# A search among crystals that contain indium for a prescribed Fermi velocity

Sequential PBEsol calculations in the unnamed code are used to identify, among 12 crystals that contain indium, a crystal with a Fermi velocity of 2.5 ×10⁵ m/s within 0.3 ×10⁵ m/s. Prior values of mean atomic mass for every candidate are given in the table below.

<table>
<tr><th>candidate</th><th>mean atomic mass (u)</th></tr>
<tr><td>YInCu2 (Heusler)</td><td>82.70</td></tr>
<tr><td>InAgAu (half-Heusler)</td><td>139.89</td></tr>
<tr><td>InBi (R-3m)</td><td>161.90</td></tr>
<tr><td>InAu2Sb (P-6m2)</td><td>157.63</td></tr>
<tr><td>LaIn (CsCl type)</td><td>126.86</td></tr>
<tr><td>InMo3 (P4/mmm)</td><td>100.67</td></tr>
<tr><td>InFeAgPd (F-43m)</td><td>96.24</td></tr>
<tr><td>Ti2InAg (P4mm)</td><td>79.61</td></tr>
<tr><td>Zr3In (I4/mmm)</td><td>97.12</td></tr>
<tr><td>In2Ni (P4/mmm)</td><td>96.11</td></tr>
<tr><td>Hf2InC (R-3m)</td><td>120.95</td></tr>
<tr><td>InPdSn (Amm2)</td><td>113.32</td></tr>
</table>

For crystals that contain indium, a higher Fermi velocity is mostly found together with a higher mean atomic mass, according to earlier results. Candidates are chosen accordingly.

1. The first candidate, InAu2Sb, gives a Fermi velocity of 9.6 ×10⁵ m/s.
2. The next candidate, InMo3, has a lower mean atomic mass of 100.67 u, chosen because the last result was too high. Its result is 3.3 ×10⁵ m/s.
3. The last two points, taken as linear, give a mean atomic mass of about 93.44 u for the target. The nearest remaining candidate, In2Ni with 96.11 u, gives 7.3 ×10⁵ m/s.
4. The value for In2Ni does not follow the expected dependence on mean atomic mass. The search proceeds with the remaining candidates. Since the result is too high, the next candidate has a lower mean atomic mass. Ti2InAg, with 79.61 u, gives 2.5 ×10⁵ m/s.

With this result, the crystal matching the target of 2.5 ×10⁵ m/s is found.